This entry searches 13 crystals that contain strontium for an effective hole mass of 1.217 mₑ within 0.020 mₑ. Each candidate is calculated in turn with LAK in VASP 6.6.1. The geometries were relaxed with r2SCAN prior to these calculations.

Known band gap of the candidates, from earlier calculations:

```
candidate      structure  band gap (eV)
Ba2SrTi3O9         P-3m1           2.36
Sr2HfTiO6           Pmm2           2.83
SrLi2Ta2O7        I4/mmm           2.92
SrZrAl2O6         P4/mmm           2.19
Sr3Ga2O6          I4/mmm           1.94
BaSrZrTiO6          Pmmm           2.91
Sr3Hf2SnO9        P4/mmm           4.10
SrHf2Si6PbO18       P312           4.56
BaSrTiSnO6          Pmmm           3.32
SrAgSCl           P4/nmm           1.98
Sr3HfTi2O9        P4/mmm           2.41
SrZrAl2O6          I-42m           3.32
SrTiAl2O6          I-42m           1.81
```

The candidates are crystals that contain strontium. Earlier results for crystals that contain strontium indicate that a larger band gap mostly comes with a larger effective hole mass, and this guides which candidate is tried.

First candidate: Sr3HfTi2O9, giving 1.293 mₑ. Above target, so a smaller band gap is needed. SrZrAl2O6 (P4/mmm), at 2.19 eV, gives 0.825 mₑ. A linear estimate through the last two points gives a band gap of about 2.37 eV, so Ba2SrTi3O9, at 2.36 eV, is next. It yields 1.216 mₑ. The value lies within the tolerance, so this crystal is the answer to the search.